Among 10 crystals that contain chlorine, we look for one with a band gap of 6.19 eV within 0.20 eV, calculating candidates one at a time with PBEsol in FLEUR MaX-R8.1. Structural relaxation was carried out beforehand with r2SCAN.

The table gives the known mean atomic mass of each candidate.

<table>
<tr><th>candidate</th><th>mean atomic mass (u)</th></tr>
<tr><td>YH2Cl (P6/mmm)</td><td>32</td></tr>
<tr><td>NaCl (rock salt)</td><td>29</td></tr>
<tr><td>LaScBr4Cl2 (Pm)</td><td>72</td></tr>
<tr><td>Pt2NCl (P-4m2)</td><td>110</td></tr>
<tr><td>Cs2NaBiCl6 (Fm-3m)</td><td>71</td></tr>
<tr><td>La10Sn6ICl (P-31m)</td><td>126</td></tr>
<tr><td>AgCl (rock salt)</td><td>72</td></tr>
<tr><td>CaCl2 (Pnnm)</td><td>37</td></tr>
<tr><td>LiCl (rock salt)</td><td>21</td></tr>
<tr><td>Cs2NaLaCl6 (Fm-3m)</td><td>64</td></tr>
</table>

Since earlier results for crystals that contain chlorine show that a higher mean atomic mass mostly goes with a smaller band gap, the choice follows this trend.

The search begins with Cs2NaLaCl6, with a band gap of 4.70 eV. This is too low, so a crystal with a lower mean atomic mass follows: CaCl2 (37 u), which gives 5.35 eV. Too low. The next candidate has a lower mean atomic mass: NaCl, at 29 u, gives 5.04 eV. NaCl moved away from the target despite the rule of thumb, showing that the mean atomic mass does not decide alone. The search continues. Being too low, the result calls for a lower mean atomic mass. LiCl, with 21 u, gives 6.25 eV. This crystal matches the target of 6.19 eV within tolerance and is the one sought, found after four runs.